What share of Se replaced by S brings the lattice parameter b of Zn3CdTeSe3 (Pmm2) to 4.15 Å, within 0.01 Å? This was settled by calculations with Stillinger-Weber, using LAMMPS 22 Jul 2025. The answer has to be looked for among 0, 33.3, 66.7, 83.3 and 100 %, since runs are possible at these settings only.

First, a run at 66.7 % was made, giving 4.08 Å. Too low a value was obtained, and one run does not show which way to go. A second run at 33.3 % gave 4.12 Å.

The last two runs, joined by a straight line, reach the target at about 8 %. The run at 0 %, the nearest available setting, gave 4.15 Å. This lies within the tolerance, and the search was stopped after three runs.